### Matching a required surface energy within a set of films with (11-20) faces that contain selenium

Among 10 films with (11-20) faces that contain selenium, one is sought whose surface energy equals 0.83 J/m² within 0.01 J/m². The candidates are calculated one after the other with Stillinger-Weber in LAMMPS. For each candidate, the mean nearest-neighbour distance has already been calculated. The values are as follows.

| candidate | crystal structure | film | mean nearest-neighbour distance (Å) |
|---|---|---|---|
| Zn2Cd2SeS3(11-20) | R3m | 10.0 Å | 2.427 |
| ZnCdSe2(11-20) | P3m1 | 10.3 Å | 2.493 |
| Zn2Cd2Te3Se(11-20) | R3m | 11.1 Å | 2.636 |
| Zn2SeS(11-20) | P3m1 | 7.9 Å | 2.379 |
| Cd2Hg2Te3Se(11-20) | R3m | 11.6 Å | 2.731 |
| ZnCdHgSe3(11-20) | P3m1 | 10.5 Å | 2.536 |
| Cd4SeS3(11-20) | P3m1 | 10.6 Å | 2.536 |
| Cd4Te2SeS(11-20) | R3m | 11.0 Å | 2.648 |
| Zn5Te4Se(11-20) | R3m | 8.5 Å | 2.584 |
| Cd2HgSeS2(11-20) | P3m1 | 8.5 Å | 2.543 |

Among films with (11-20) faces that contain selenium, the surface energy has in earlier results mostly fallen as the mean nearest-neighbour distance rises, and the search is guided accordingly. The first candidate is ZnCdHgSe3(11-20), whose surface energy comes out as 0.71 J/m². To raise the result, the search moves to a smaller mean nearest-neighbour distance: Zn2Cd2SeS3(11-20), with 2.427 Å, gives 0.95 J/m². The last two results suggest, by a linear estimate, a mean nearest-neighbour distance of about 2.482 Å. ZnCdSe2(11-20) is closest among those left, at 2.493 Å. It yields 0.83 J/m². The search is thus complete: this crystal meets the requirement within the tolerance.